At what strain along [001] under uniaxial stress does the minimum direct gap of ScInN2 (P-4m2) come to 2.315 eV, within 0.005 eV? To find out, we ran r2SCAN calculations in GPAW at several settings. Before these calculations, all structures were relaxed with PBEsol. The calculations can only be carried out at -1.2, 0, +1.2 and +2.4 %, so the answer has to come from among these settings.

At 0 %, the first calculation yields 2.345 eV. This is too high, and a single run does not tell us which way to go, so a second run is made at −1.2 %. It gives 2.373 eV. A straight line through the last two runs reaches the target at about +1.3 %. The nearest available setting is +1.2 %, and it gives 2.312 eV. The result is within the tolerance, which completes the search after three runs.